I search for the biaxial strain in the (0001) plane that brings the strain normal to the plane of AlBiO3 (R3c) to -0.586 % ± 0.060 %, calculating with MACE-MPA-0 in MACE 0.3.16. I can run calculations only at the following settings: -2, -1, +1 and +2 %.

The first run, at -2 %, gives 0.736 %.

My current result is too high, and a crystal that is stretched in a plane usually gets thinner across it. I therefore chose +1 % and obtained -0.311 %.

A straight line through the last two runs reaches the target at about +1.8 %. The nearest available setting is +2 %, which gives -0.552 %.

The value is close enough to -0.586 %, so I end the search after three runs.